Which of 10 crystals of space group P-3m1 reaches a Fermi velocity of 5.97 ×10⁵ m/s, within 0.20 ×10⁵ m/s? We answer by computing candidates in turn with LDA in VASP 6.6.1.

Previous calculations provide the volume per atom for all candidates. The table below collects them.

```
candidate,volume per atom (Å³)
HfMoN2,10.490
HfTaC2,12.001
BaSi2,24.176
ZnPtSb2,20.849
MgAl2,17.703
CoAuSn2,18.515
ZnPtSi2,16.130
LiFeS2,13.334
CoPd,12.340
LiTiS2,14.815
```

Previous results on crystals of space group P-3m1 indicate that the Fermi velocity is mostly higher where the volume per atom is larger. The search relies on this trend.

We compute CoAuSn2 first and obtain 6.32 ×10⁵ m/s. Since the value is above the target, we try MgAl2, with a smaller volume per atom of 17.703 Å³. This gives 11.68 ×10⁵ m/s. MgAl2 departs from the expected trend. Its result lies further from the target. Other factors besides the volume per atom must matter. Since the value is above the target, we try HfTaC2, with a smaller volume per atom of 12.001 Å³. This gives 5.88 ×10⁵ m/s. HfTaC2 meets the target with 5.88 ×10⁵ m/s. The search took three runs.